Target: an electron mean free path at 300 K of 7.5 nm for NbB2 (P6/mmm), to within 0.1 nm, by varying the strain along [0001] under uniaxial stress. Calculations were done with PBEsol in the unnamed plane-wave code. The settings open to us are limited to -1, -0.5, 0, +0.5 and +1 %.

Starting at +1 %, we obtain 7.3 nm. The opening run used the end setting and fell short. Only one side of the range is left to try, so the next run uses 0 %, giving 7.7 nm. From the last two runs, a linear estimate gives roughly +0.50 %. The run at +0.5 %, the closest available, yields 7.5 nm. Close enough to 7.5 nm, so the search is complete.